### Tuning Li4GaBSb2 (R-3m) to a target lattice parameter c by way of the pressure

Target: a lattice parameter c of 44.31 Å for Li4GaBSb2 (R-3m), within 0.09 Å, to be reached by adjusting the pressure. Runs use PBE in the unnamed plane-wave code. Calculations are available at 0, 1.5, 3 and 6 GPa and at no other settings.

Run one is at 6 GPa and gives 43.12 Å. Next run: 1.5 GPa, chosen because the value is too low and pressure usually shortens the lattice parameters. It gives 44.37 Å.

Target reached within the tolerance after two runs, so no further runs are needed. Exactly 44.31 Å would need about 1.72 GPa, interpolated between the runs.